Among 12 crystals that contain phosphorus, one with a Young's modulus of 100.3 GPa, within 10.0 GPa, is to be found. Candidates are calculated one by one with PBEsol in VASP.

For each candidate, the volume per atom is available from earlier calculations, as listed here.

```
candidate      structure  volume per atom (Å³)
PtP2                Pa-3                 15.39
Ga3CuP2Se2         P-4m2                 20.79
Ru2AsP            Pmn2_1                 14.02
AlPt5P            P4/mmm                 14.77
In2PN              P-4m2                 20.02
BP           zinc blende                 11.55
ZnAgPS4              I-4                 21.37
CdPbP2             P-4m2                 26.55
LiZnP       half-Heusler                 15.24
NiP2                C2/c                 14.21
TlSiP                R3m                 24.36
Al2GaBi2P           Imm2                 27.46
```

Among crystals that contain phosphorus, a larger volume per atom mostly goes with a lower Young's modulus, according to earlier results. This helps us choose the next candidate. The first candidate is PtP2, and its Young's modulus comes out as 310.0 GPa. Since the value is too high, we look for a larger volume per atom. Al2GaBi2P, at 27.46 Å³, gives 70.5 GPa. From a straight line through the last two results we estimate a volume per atom of 25.96 Å³. The nearest candidate left is CdPbP2, with 26.55 Å³, giving 61.4 GPa. The value for CdPbP2 is further from the target than before. This shows that the volume per atom alone does not fix the result, and the search continues. We are below the target, so we move to TlSiP, with a smaller volume per atom of 24.36 Å³. Its result is 87.3 GPa. A straight line through the last two results puts the target at a volume per atom of about 23.26 Å³. Of the remaining crystals, ZnAgPS4 comes nearest (21.37 Å³), and it gives 46.3 GPa. Here the guide fails, since ZnAgPS4 moved away from the target. The volume per atom is only part of the story, so we keep searching. Since the value is too low, we look for a smaller volume per atom. In2PN, at 20.02 Å³, gives 94.3 GPa. That matches the target of 100.3 GPa, and the search is complete.